At which strain along [0001] under uniaxial stress does the transverse strain of NbMo3S8 (P-6m2) reach -0.024 %, within 0.006 %? I answer this question with PBE+D3(BJ) calculations in VASP. For this question, I am limited to -1.5, -0.75, +0.75 and +1.5 %.

At -1.5 % the calculation gives 0.065 %.

My result is too high at this point. Since a crystal that is stretched in one direction usually shrinks across it, the next setting should be +0.75 %. It gives -0.024 %. This result lies within the tolerance of the target value, so no further run is needed.